The task was to find the biaxial strain in the (001) plane that brought the strain normal to the plane of Mg2CdHgTe4 (Cm) to -1.625 %, within 0.200 %. Calculations were done with MACE-MPA-0 in MACE. The available runs covered -1.5, -0.75, +0.75 and +1.5 % and no other settings.

At -1.5 %, the first result was 1.635 %. +0.75 % came next and gave -0.829 %. It was chosen because the value had been too high and a crystal that is stretched in a plane usually gets thinner across it.

A straight line through the last two runs reached the target at about +1.48 %. The nearest available setting was +1.5 %, which gave -1.662 %. That result lay close enough to the target of -1.625 %, so no further runs were made.